The search is among 8 crystals of space group P2_1 that contain oxygen. The target is an electronic permittivity of 2.455, within 0.100. Calculations are made singly, with PBE in VASP.

The band gap of each candidate is known from earlier calculations. The values are listed below.

```
candidate	band gap (eV)
CsSbH2O4	2.732
ZrGeO4	2.963
HfSiN2O	3.629
CsPH2O4	5.103
ZrSiN2O	3.137
CsAsH2O4	3.803
LuNbO4	2.850
TiSiN2O	2.392
```

Among crystals of space group P2_1 that contain oxygen, a larger band gap has mostly been found together with a lower electronic permittivity. The choice of candidates is guided by this.

1. The first choice is CsSbH2O4, with a result of 2.649.
2. The value is too high. The next candidate, LuNbO4, has a larger band gap (2.850 eV). For it, 5.562 is obtained.
3. The result for LuNbO4 moved away from the target. This goes against the rule of thumb. So the band gap is not all that counts. The search is continued. Since the value is too high, CsAsH2O4 is tried next because of its larger band gap of 3.803 eV. Its result is 2.475.

With this crystal, the search is complete after three runs.